## Searching crystals that contain zirconium for a given Debye temperature

The question here is which of 13 crystals that contain zirconium has a Debye temperature of 148.35 K, within 20.00 K. We calculate the Debye temperature one candidate at a time with PBEsol in the unnamed plane-wave code. Here is the mean nearest-neighbour distance for each candidate, known from earlier calculations:

```
candidate	mean nearest-neighbour distance (Å)
ZrHfAlN3 (I4mm)	2.11
ZrHfS4 (P2_1/m)	2.54
ZrTiNb2N4 (I-4m2)	2.17
Zr4Al2CN (P-3m1)	2.44
ZrHfTi2N4 (I-4m2)	2.16
Zr3Al3Cu2Rh (P-62m)	2.59
Cs4ZrGeCl12 (R-3m)	2.66
Ba4Zr3HfO12 (Im-3m)	2.26
ZrGe3O8 (Cmmm)	1.92
La3ZrO (Pm-3m)	2.71
Zr3Ge3N8 (R-3m)	2.04
ZrAlC2 (R-3m)	2.23
ZrHfMo4N6 (P312)	2.18
```

To choose the next candidate, we lean on earlier results for crystals that contain zirconium, which show that those with a larger mean nearest-neighbour distance mostly have a lower Debye temperature. Our first choice is Zr3Ge3N8, and we get 518.99 K. The result exceeds the target, so a larger mean nearest-neighbour distance is needed. ZrHfS4 has 2.54 Å and gives 332.82 K. Too high. Cs4ZrGeCl12, whose mean nearest-neighbour distance is 2.66 Å, is larger in mean nearest-neighbour distance and gives 140.44 K. This is the crystal we were looking for, so the search ends here.